**SiGe (zinc blende): choosing the thickness of a hydrogen-capped film with (110) faces to obtain a given minimum direct gap**

The question is at which thickness of a hydrogen-capped film with (110) faces the minimum direct gap of SiGe (zinc blende) reaches 1.54 eV, to within 0.03 eV. Calculations with VASP at the PBE level are used to answer it. Calculations are, however, available only at 6, 7.9, 9.9 and 11.9 Å, so the answer must be drawn from these settings alone.

We begin at 7.9 Å, which gives 1.28 eV. The value falls short of the target. Since one run alone does not reveal the direction of change, a further calculation is performed at 6 Å, yielding 1.55 eV. The target of 1.54 eV is thereby met to within the tolerance, and the search stops here.